### Selecting from crystals that contain tellurium by their formation energies

Which of 11 crystals that contain tellurium has a formation energy of -0.41 eV/atom, within 0.02 eV/atom? To answer this, PET-OMat-S+D3(BJ) calculations are run in UPET on one candidate after another.

Earlier calculations give the mean nearest-neighbour distance for each candidate, as shown in the following table.

| candidate | structure | mean nearest-neighbour distance (Å) |
|---|---|---|
| AlInTeSe | Pm | 2.566 |
| Zn2Hg3Te4Se | Cm | 2.645 |
| HgPbTe2 | R3m | 2.897 |
| Mo4Te3Se4S | P3m1 | 2.558 |
| Bi6Te3Se2S4 | Cm | 2.860 |
| BiSb3Te6 | C2/m | 3.022 |
| AlAuTe2 | I-42d | 2.656 |
| Ga3Te2Se | Cm | 2.527 |
| NaGaTe2 | I4/mcm | 2.841 |
| ZnCd3Te3S | Amm2 | 2.635 |
| BiSbTe2Se | P2/m | 3.004 |

For crystals that contain tellurium, it is known from earlier results that the mean nearest-neighbour distance and the formation energy mostly rise together: those with a larger mean nearest-neighbour distance tend to have a higher formation energy. This served as a guide in choosing.

The first calculation is made for ZnCd3Te3S and gives -0.38 eV/atom. Since the result lies above the target, the next candidate should have a smaller mean nearest-neighbour distance. This is AlInTeSe, with 2.566 Å, and its calculation gives -0.42 eV/atom. This crystal therefore meets the target of -0.41 eV/atom, and no further candidates need to be examined.